Which of 9 crystals of space group Pm-3m that contain oxygen has a density of 5.4 g/cm³, within 0.2 g/cm³? To answer this, candidates are calculated one after another with PBE in VASP 6.6.1.

Each candidate's mean atomic mass is known in advance and is given in the following table.

```
candidate  mean atomic mass (u)
La2O3                     65.16
Mg3SiO                    23.40
Na3OF                     20.79
Mg3SeO                    33.58
Ga4O                      58.98
Li3OF                     11.16
K3OF                      30.46
CdBi3O                   151.07
KNb3O                     66.76
```

The next candidate was chosen using a trend from earlier results for crystals of space group Pm-3m that contain oxygen: a higher mean atomic mass mostly goes with a higher density. The first calculation, for Mg3SeO, gives 3.2 g/cm³. This is too low, so a crystal with a higher mean atomic mass is next: KNb3O, whose mean atomic mass is 66.76 u. It gives 6.4 g/cm³. A straight line through the last two results puts the target at a mean atomic mass of about 56.39 u. Of the remaining candidates, Ga4O comes nearest (58.98 u), and it gives 5.5 g/cm³. This crystal meets the target within the tolerance, which ended the search after three runs.